Here the task is to find which share of In replaced by Al gives InP (zinc blende) a longitudinal speed of sound of 6.326 km/s, within 0.200 km/s, and PBEsol calculations in Quantum ESPRESSO do the work. What we have to work with is a fixed set of settings, namely 0, 25, 50, 75 and 100 %.

Beginning at 100 %, the result is 7.936 km/s.

The first run lay at the limit of the available settings, and its value is too high. Of the settings left, 50 % is taken next. The result is 5.853 km/s.

Now we know the target sits between 50 % and 100 %, so we try 75 %, which lies between them, and get 6.674 km/s.

The target of 6.326 km/s lies between the results for the neighbouring settings 50 % and 75 %, and since there is nothing available between them and neither result is within the tolerance, no setting meets the target. The closest is 75 %, with 6.674 km/s. A straight line between the two would hit the target at about 64 %.